Which of 11 crystals that contain sodium has a Young's modulus of 65 GPa, within 3 GPa? The Young's modulus is calculated with PET-OMat-S in UPET 0.3.1, one candidate at a time.

Known values of the volume per atom, from earlier calculations, for each candidate:

```
candidate           volume per atom (Å³)
Na5YSe2S2 (P2_1)                    26.3
Ba2NaLiSb2 (P-62m)                  34.4
Cs2NaYF6 (Fm-3m)                    19.4
Na4VO4 (I-4)                        18.0
Na2AlGaS4 (I-4)                     23.4
Na4Co4As3P (Pmm2)                   17.4
Na3In2CoO6 (C2/m)                   11.9
BaNa2IN (P4/mmm)                    27.3
NaLaCu10 (P6/mmm)                   15.2
Na3AuCl4 (I4/mmm)                   22.7
KNaLi2Se2 (P4mm)                    23.0
```

For crystals that contain sodium, a larger volume per atom has mostly gone with a lower Young's modulus in earlier results. The choice is guided by that.

First up: Na2AlGaS4, with a Young's modulus of 36 GPa.

Since the result falls short of the target, Na4VO4 follows, with a smaller volume per atom of 18.0 Å³, and yields 42 GPa.

That is too low, so a crystal with a smaller volume per atom is next: NaLaCu10, whose volume per atom is 15.2 Å³. It gives 97 GPa.

Linear estimate: a volume per atom near 16.8 Å³. The closest remaining candidate is Na4Co4As3P at 17.4 Å³, which yields 64 GPa.

This is the crystal that was looked for. It meets 65 GPa, and the search needed four runs.